The question: at which share of P replaced by As does the volume per atom of InP (zinc blende) reach 26.470 Å³, within 0.100 Å³? Calculations with r2SCAN in the unnamed code answer it. Only the settings 0, 25, 50, 75 and 100 % are open to us.

The starting point is 0 %. There the value is 25.759 Å³.

The first run used an extreme setting. Its value is too low. Only settings on one side remain. The next run uses 50 %. It gives 27.083 Å³.

Fitting a straight line to the last two runs gives about 27 %. So the next run is at 25 %. It gives 26.412 Å³.

That result is close enough to the target of 26.470 Å³. The search stops here.